**Finding the biaxial strain in the (001) plane that gives Ba2TiPbO6 (Amm2) the wanted minimum direct gap**

The goal is a minimum direct gap of 0.87 eV for Ba2TiPbO6 (Amm2), within 0.04 eV. We vary the biaxial strain in the (001) plane and calculate each setting with PBE in VASP. We pick the answer from -1.5, 0, +1.5 and +3 %, because those are the only settings we can run.

We start at 0 % and get 1.15 eV. Since the value is too high and one point gives no direction, we add a run at +1.5 %, which yields 0.94 eV. The direction is right but the step falls short. A run at +3 % gives 0.76 eV. The search ends without a match. The neighbouring settings +1.5 % and +3 % bracket 0.87 eV, yet both results miss the tolerance. +1.5 % comes closest at 0.94 eV, and linear interpolation between the two puts the target at about +2.1 %.